**Finding the biaxial strain in the (001) plane at which BaCaSb4 (Pm) reaches a target density**

Using VASP with PBE, we search for the biaxial strain in the (001) plane that gives BaCaSb4 (Pm) a density of 5.561 g/cm³, accepting any result within 0.007 g/cm³ of this value. Runs are available at -0.8, 0, +0.8 and +1.6 % and at no other setting.

A first calculation at 0 % gives a value of 5.605 g/cm³. As the current result is too high and stretching a crystal usually lowers its density, the search continues on the side this indicates, with +1.6 %. That run gives 5.518 g/cm³. Drawing a straight line through the two most recent results, we estimate that the target is reached near +0.81 %. We therefore run at +0.8 %, the closest available setting, and obtain 5.559 g/cm³. This lies within the tolerance around the target of 5.561 g/cm³, so the search ends here after three runs.